The shear strain between [010] and [100] at which Sb4TeSeS2I4 (Pm) reaches a chosen effective hole mass

At which shear strain between [010] and [100] does the effective hole mass of Sb4TeSeS2I4 (Pm) reach 1.63 mₑ, within 0.01 mₑ? Calculations with PBE+D3(BJ) in VASP 6.6.1 answer this. Keep in mind that the crystal can be computed at 0, +1.2, +2.4 and +3.6 % only.

We start at 0 %. The result is 1.55 mₑ. Next comes +2.4 %, which gives 1.63 mₑ. It is chosen because the first run, made at the extreme setting, gave a value that was too low, so only settings on the opposite side are left to try. This is within the tolerance of the target, so the search ends here.